**Density of NiPt (P4/mmm) as a function of biaxial strain in the (100) plane**

At what biaxial strain in the (100) plane does the density of NiPt (P4/mmm) come to 15.96 g/cm³, within 0.03 g/cm³? To answer this, we carried out PBEsol calculations with Quantum ESPRESSO. Runs could be performed only at -1.2, 0, +1.2 and +2.4 %.

A first run at 0 % gives 16.44 g/cm³. At this point the value is too high. It is known that stretching a crystal usually lowers its density. Following this, we chose +2.4 %, which gives 15.96 g/cm³. This is within the tolerance of the target, and the search ends here.